Among 13 crystals of three elements, we look for one whose minimum direct gap is 1.2 eV, give or take 0.1 eV, using revTPSS in VASP 6.6.1 to calculate one candidate after another. Before these calculations, the crystal structures were relaxed with PBEsol.

The mean atomic mass of every candidate is already known and listed below.

```
candidate	structure	mean atomic mass (u)
Al2GaSb3	P3m1	81.49
LiNbO3	R3c	29.57
Si3SnO8	C2	27.58
In4SbP3	I-42m	84.25
LaLuO3	P3m1	72.38
Na2SO4	Cmcm	20.29
Al5SbAs4	R3m	55.64
Ga5As4P	R3m	67.93
AlGa3O6	R3	33.21
CsCu2Br3	Cmcm	83.29
HfSi3O8	C2/m	32.56
ScGaN2	R-3m	35.67
CsPbI3	cubic perovskite	144.16
```

Within crystals of three elements, earlier results link a higher mean atomic mass to a smaller minimum direct gap in most cases. That link steers the choice. The first candidate is Ga5As4P, with a minimum direct gap of 0.9 eV. Since the result is too low, the search turns to ScGaN2, whose mean atomic mass is lower at 35.67 u. Its result is 2.9 eV. A straight-line estimate from the last two runs calls for a mean atomic mass of around 63.09 u. Next comes Al5SbAs4, the nearest remaining candidate at 55.64 u, which gives 1.0 eV. After three runs, the search stops here. The pattern in the data, together with the rule behind the search, places the wanted mean atomic mass somewhere between 35.67 u and 55.64 u. None of the remaining candidates lies in that interval, and the best result so far is 1.0 eV, for Al5SbAs4.